This search runs through 12 crystals of space group P2_1/c one by one. It stops at a band gap of 1.20 eV, within 0.20 eV. All calculations use PBEsol in VASP.

For every candidate, the mean atomic mass is already known:

```
candidate  mean atomic mass (u)
WMoO6                     46.97
LiScTe4                   93.72
CsInSe3                   96.93
PbSe2O5                   55.64
BeCuN                     28.86
Na3YF6                    27.19
WTeO6                     50.93
Ag2Te                    114.45
GaIr2Ge                  131.70
MoO3                      35.99
CsHSO4                    32.85
TiSiO4                    23.32
```

Among crystals of space group P2_1/c, a higher mean atomic mass mostly goes with a smaller band gap. Earlier results show this. The choice of candidate follows it. First up: Na3YF6, with a calculated band gap of 6.59 eV. That is too high. The next candidate has a higher mean atomic mass: Ag2Te, at 114.45 u. It gives 0.00 eV. A straight line through the last two results puts the target at a mean atomic mass of about 98.56 u. Of the remaining candidates, CsInSe3 comes nearest, at 96.93 u. It gives 1.32 eV. This is the crystal sought. The search ends.